# Setting the elastic constant C33 of KYS2 (R-3m) by variation of biaxial strain in the (0001) plane

At which biaxial strain in the (0001) plane does the elastic constant C33 of KYS2 (R-3m) reach 74 GPa, within 1 GPa? This is determined by calculations with PBEsol in Quantum ESPRESSO 7.5. The available settings are limited to -1.5, -0.75, 0, +0.75 and +1.5 %.

The first run is made at +1.5 %. Result: 71 GPa.
Since the first run, at the outermost setting, came out too low, the search is confined to the settings on one side of it. The next run, at +0.75 %, gave 74 GPa.
The target of 74 GPa is met at +0.75 % (74 GPa). Total: two runs.